Finding a crystal with a given Grüneisen parameter among crystals that contain ruthenium

Which of 8 crystals that contain ruthenium has a Grüneisen parameter of 1.59, within 0.01? We calculated the Grüneisen parameter with PET-OMAD-S in UPET, one candidate at a time.

Earlier calculations give the bulk modulus of every candidate. These values are listed below.

```
candidate    structure  bulk modulus (GPa)
Al3CoNiRu         P4mm                 178
Al2CoRu         P4/mmm                 192
LuRu2Si2        I4/mmm                 159
IrRu           WC type                 353
Ta3NbRu4Sb4      P-43m                 185
Al3NiRu2         P-3m1                 192
Al4Co3Ru         Im-3m                 186
YRu2Ge2         I4/mmm                 136
```

Earlier results for crystals that contain ruthenium show that those with a higher bulk modulus mostly have a larger Grüneisen parameter. We used this to guide the choice.

The first calculation, for Al3CoNiRu, gives 1.73.

The value is too high. The next candidate, LuRu2Si2, has a lower bulk modulus of 159 GPa and gives 1.59.

The result lies within the tolerance. This crystal is the one sought for a target of 1.59, found after two runs.